For Co2PdPtSi4 (Pm), the share of Si replaced by Ge is sought that yields a volume per atom of 14.55 Å³, with a tolerance of 0.07 Å³. Answers are obtained from PBE calculations carried out with the unnamed plane-wave code. In the present work, only the settings 0, 25, 50, 75 and 100 % were accessible to calculation.

The first run, at 50 %, gives 14.19 Å³.

The result falls short of the target. As the direction of the dependence is not yet known, a further run at 100 % is performed, yielding 14.94 Å³.

A linear estimate based on the last two runs places the target near 74 %. The closest available setting is 75 %, which yields 14.56 Å³.

This value lies within the tolerance, and the search therefore ends after three runs.